For ScSbTeSe2 (R3m), the share of Sb replaced by As is varied until the lattice parameter a is 3.958 Å within 0.006 Å. Each run is a PBE+D3(BJ) calculation in VASP. Calculations are available at 0, 25, 50, 75 and 100 % and at no other settings.

First run at 50 % gives 3.928 Å. That is too low, and one run does not show which way to go, so a second run is made at 0 %. It gives 3.984 Å. By a straight line through the last two points, the target lies at about 23 %. The run at 25 %, the closest setting available, gives 3.957 Å. Target reached within the tolerance after three runs, so no further runs are needed.